Among 17 bismuth-doped crystals, which one has a substitution energy of 5.7 eV to within 0.2 eV? I find out by calculating candidates one by one with PBEsol, in VASP. The change in volume per atom of each candidate is known from earlier calculations and is listed below.

| candidate | crystal structure | defect | change in volume (%) |
|---|---|---|---|
| CdCu2SiSe4 | I-4 | Bi-doped, cell of 32 atoms | 2.4 |
| Al2AsP | R3m | Bi-doped, cell of 52 atoms | 1.2 |
| SnPbTe2 | R-3m | Bi-doped, cell of 28 atoms | −0.4 |
| Si2Ge3C | Cm | Bi-doped, cell of 36 atoms | 2.2 |
| Cd2HgTe2S | P3m1 | Bi-doped, cell of 24 atoms | −0.1 |
| In2TeC | R3m | Bi-doped, cell of 28 atoms | −0.1 |
| GeSn3O8 | Pmmm | Bi-doped, cell of 24 atoms | 3.5 |
| ZnCdSn2O6 | R3 | Bi-doped, cell of 40 atoms | 1.3 |
| Na3Sb | Cmcm | Bi-doped, −1.2% biaxial strain in the (11-20) plane, cell of 32 atoms | 0.3 |
| HgS | P6_3mc | Bi-doped, +0.75% biaxial strain in the (0001) plane, cell of 32 atoms | 2.1 |
| Si3Ge | R3 | Bi-doped, cell of 24 atoms | 2.7 |
| Mg2GeSnO6 | R3 | Bi-doped, cell of 40 atoms | 4.0 |
| Ge7Sn | P3m1 | Bi-doped, cell of 32 atoms | 1.0 |
| Zr2Hf2CN3 | P3m1 | Bi-doped, cell of 32 atoms | 2.2 |
| Ge2SiN4 | Imma | Bi-doped, cell of 28 atoms | 5.5 |
| Mg2HgSeS2 | P3m1 | Bi-doped, cell of 24 atoms | 1.4 |
| Zn3Cd2Te2Se3 | R3m | Bi-doped, cell of 30 atoms | 1.7 |

I choose candidates with the help of earlier results for bismuth-doped crystals: in these, the change in volume per atom and the substitution energy mostly rise together, so a larger change in volume per atom points to a higher substitution energy. Bi-doped GeSn3O8 comes first and gives 2.9 eV. The result stays under the target, so the next candidate should have a larger change in volume per atom. For Bi-doped Ge2SiN4, with 5.5 %, I get 5.7 eV. That meets the target: Bi-doped Ge2SiN4 gives 5.7 eV, after two runs in all.